Among 15 crystals that contain gallium, one with a band gap of 0.6 eV is sought. The tolerance is 0.1 eV. Candidates are calculated one after another with WC in SIESTA. These calculations start from structures relaxed with PBEsol.

The table below lists the known mean atomic mass of each candidate.

```
candidate           mean atomic mass (u)
Ga2InN3 (P3m1)                      49.4
AlGa2InP2N2 (Pm)                    46.4
GaCuSe2 (P3m1)                      72.8
GaN (zinc blende)                   41.9
AlGaInN3 (Cm)                       42.3
GaAlAs2 (Cm)                        61.6
BaLi2Ga2 (I4/mmm)                   58.1
AlGa3O6 (Cm)                        33.2
Al4GaInP6 (C222)                    39.9
AlGa7N8 (P3m1)                      39.2
ScAlGa2O6 (P1)                      30.7
Al2Ga3Bi2Sb3 (R3m)                 104.6
Al3Ga3Cu2 (P-4m2)                   52.2
Ga3AlAs4 (P3m1)                     67.0
Ga3InC3 (P-6m2)                     51.4
```

Among crystals that contain gallium, a higher mean atomic mass mostly goes with a smaller band gap. The search uses this to pick candidates. ScAlGa2O6 is calculated first. It gives 3.0 eV. This result is too high. A crystal with a higher mean atomic mass is therefore next. This is GaCuSe2, with a mean atomic mass of 72.8 u. It gives 0.0 eV. The last two results define a straight line. It reaches the target at a mean atomic mass of about 64.4 u. Ga3AlAs4 is nearest among those left, at 67.0 u, and it gives 0.6 eV. The result for Ga3AlAs4 is 0.6 eV. This meets the target.